This part concerns GaSbBr6 (single layer). Using PBE calculations in VASP, I search for the biaxial strain in its plane at which its mean nearest-neighbour distance is 2.648 Å, give or take 0.002 Å. For this question I am limited to the settings 0, +1.5, +3 and +6 %, and I cannot place runs between them.

I started at 0 %, which gives 2.616 Å. The value so far was too low. Since stretching a crystal usually moves its atoms apart, I moved to +1.5 %, on the side this points to, and obtained 2.622 Å.

The last step went the right way but not far enough, so I moved on to +3 %, which gives 2.629 Å. A straight line through the last two runs reaches the target at about +7.1 %. The nearest available setting is +6 %, which gives 2.648 Å. That is close enough to the target of 2.648 Å, and the search ends here.